A target maximum zone-centre phonon frequency without LO shift among crystals that contain mercury

Among 14 crystals that contain mercury, we look for one with a maximum zone-centre phonon frequency without LO shift of 358.61 cm⁻¹ ± 20.00 cm⁻¹. Candidates are calculated one by one with rVV10 in the unnamed plane-wave code.

Each candidate's mean atomic mass, known in advance, is given below.

| candidate | structure | mean atomic mass (u) |
|---|---|---|
| HgGe2Br6 | P-3m1 | 92 |
| HgSnTeSe | R3m | 131 |
| HgPbS2 | P3m1 | 118 |
| HgPb3O4 | P4/mmm | 111 |
| HgSe | P3_221 | 140 |
| GaHgSeS | P-6m2 | 95 |
| InHgB2C2 | P-3m1 | 60 |
| BeHgS2 | P-6m2 | 68 |
| MgZn2Hg3O6 | P3m1 | 71 |
| HgO | Pnma | 108 |
| HgPbSe2 | P3m1 | 141 |
| CdHgS2 | P-6m2 | 94 |
| Hg2SeS | P4/mmm | 128 |
| CdHg3O4 | Pm | 97 |

Since earlier results for crystals that contain mercury mostly pair a higher mean atomic mass with a lower maximum zone-centre phonon frequency without LO shift, the search is guided by the mean atomic mass.

1. Starting with InHgB2C2, the calculation gives 762.81 cm⁻¹.
2. Too high, so next a crystal with a higher mean atomic mass: HgO, at 108 u. It gives 533.75 cm⁻¹.
3. The result is above the target. A higher mean atomic mass is needed, so Hg2SeS (128 u) comes next and gives 188.95 cm⁻¹.
4. Drawing a straight line through the last two results gives a mean atomic mass of about 118 u. The closest remaining crystal is HgPbS2, at 118 u, with 254.89 cm⁻¹.
5. To raise the result, the next crystal has a lower mean atomic mass: HgPb3O4, 111 u, giving 362.67 cm⁻¹.

This matches the target of 358.61 cm⁻¹, so this crystal is the one sought. The search ends after five runs.